Biaxial strain in the (110) plane and the mean nearest-neighbour distance of GaP (zinc blende): locating a target value

The task is to find the biaxial strain in the (110) plane at which GaP (zinc blende) has a mean nearest-neighbour distance of 2.3618 Å. A deviation of 0.0010 Å is allowed. Each run is a calculation with PBEsol, done in the unnamed code. A calculation is possible at -1, 0, +1 and +2 %, but at no other setting.

At 0 %, the first calculation gives 2.3549 Å. We have a value that is too low. It is known that stretching a crystal usually moves its atoms apart. This points to +2 % as the next setting. That run gives 2.3676 Å. Fit a straight line to the last two points. The target falls at about +1.1 %. So the next run is at +1 %. It gives 2.3612 Å. This value is close enough to the target of 2.3618 Å. The search stops here.